To find a crystal among 12 crystals that contain tellurium with a band gap of 0.351 eV (within 0.050 eV), I calculated candidates one at a time using LDA in GPAW.

Here is the formation energy for each candidate, taken from earlier calculations:

<table>
<tr><th>candidate</th><th>formation energy (eV/atom)</th></tr>
<tr><td>Cd4Te3S (Pmm2)</td><td>−0.4237</td></tr>
<tr><td>ReTeS (P6_3mc)</td><td>−0.1582</td></tr>
<tr><td>Mg5CdTe6 (C2)</td><td>−0.7333</td></tr>
<tr><td>ReMoTe4 (P-6m2)</td><td>−0.0615</td></tr>
<tr><td>LiGaTe2 (I-42d)</td><td>−0.5920</td></tr>
<tr><td>Ge2SnTe2Se (P3m1)</td><td>−0.2014</td></tr>
<tr><td>Mg6Te2SeS3 (P3m1)</td><td>−1.2056</td></tr>
<tr><td>Sb2Te2Se (R-3m)</td><td>−0.1791</td></tr>
<tr><td>MgCd2Te2S (I-4m2)</td><td>−0.5994</td></tr>
<tr><td>AlGaTeSe (P3m1)</td><td>−0.4454</td></tr>
<tr><td>MoTeSe (P3m1)</td><td>−0.3196</td></tr>
<tr><td>Bi2Te2Se (R-3m)</td><td>−0.2755</td></tr>
</table>

Going by earlier results for crystals that contain tellurium, those with a higher formation energy mostly have a smaller band gap. This guides which one to try.

I began with MoTeSe and got a band gap of 0.000 eV. With the last result too low, AlGaTeSe follows (formation energy −0.4454 eV/atom, which is lower), and it gives 0.614 eV. From a linear estimate, the target should be near a formation energy of −0.3915 eV/atom. Among the remaining crystals, Cd4Te3S (−0.4237 eV/atom) is closest and gives 0.375 eV. Close enough: this is the crystal that was wanted.